For SrNb2PbO6 (P4/mmm), we search for the biaxial strain in the (001) plane that gives a volume per atom of 12.86 Å³ within 0.04 Å³, using r2SCAN in VASP. For this question, the data set offers runs at -2.4, -1.2, 0, +1.2 and +2.4 % and nowhere else.

A first run at 0 % returns 13.27 Å³.

The value so far is too high. Since stretching a crystal usually gives it more volume, the search moves to −1.2 %, which gives 13.06 Å³.

Drawing a straight line through the last two results, we expect the target at about −2.3 %. The run at −2.4 %, the nearest option, yields 12.85 Å³.

That matches the target of 12.86 Å³ within the tolerance, and the search ends after three runs.